We looked for the biaxial strain in the (001) plane at which RbKY2Cd2As4 (Cm) has a volume per atom of 27.27 Å³, to within 0.07 Å³, using PBEsol in VASP. Calculations could be set up at -1.5, 0, +1.5 and +3 % and at no other settings.

At 0 %, the first calculation gave 26.37 Å³. Because stretching a crystal usually gives it more volume and the last result was too low, the next setting followed directly: +3 %. Its run gave 27.32 Å³. It lay within the tolerance, and the search stopped there. Exactly 27.27 Å³ would lie at about +2.84 %, interpolated between the runs.